### Finding a target Debye temperature among crystals of three elements

Question: which of 11 crystals of three elements has a Debye temperature of 736.69 K, within 10.00 K? The Debye temperature is calculated with PET-OMat-S in UPET, one candidate at a time. From earlier calculations, the volume per atom is known for every candidate. It is listed below.

```
candidate	structure	volume per atom (Å³)
Al3CoNi	R3m	13.6
K4BeSb2	R-3m	41.3
CrPdPt3	Cm	15.0
Si3GeSn2	Cm	25.7
Ta3NbO8	P2/m	12.1
HfWSi	P3m1	18.0
Ga2AsP	R-3m	18.4
CoCu4Ag	Cm	12.7
Ga3As2N	I-4m2	19.1
NbMo5N6	C2/m	10.2
GaInSb2	R3m	33.3
```

For crystals of three elements, a larger volume per atom mostly goes with a lower Debye temperature. We use this to pick the next candidate.

First candidate: GaInSb2, giving 202.04 K. The result is below the target. So the next pick is NbMo5N6, with a smaller volume per atom of 10.2 Å³. It gives 730.88 K. That is close enough to 736.69 K. This crystal is the answer.